At which biaxial strain in the (001) plane does the band gap of LiBiI4 (Imma) come to 1.995 eV, within 0.005 eV? We answer this with calculations using r2SCAN in GPAW. The settings available for the runs were -1, -0.5, 0, +0.5 and +1 %, and no others.

The first run, at 0 %, gives 2.024 eV. Since the value is too high and one run leaves the direction open, we add a run at -1 %, giving 2.080 eV. The straight line through the last two points meets the target at roughly +0.52 %. At +0.5 %, the closest available setting, the result is 1.998 eV. With this result inside the tolerance, we can stop the search.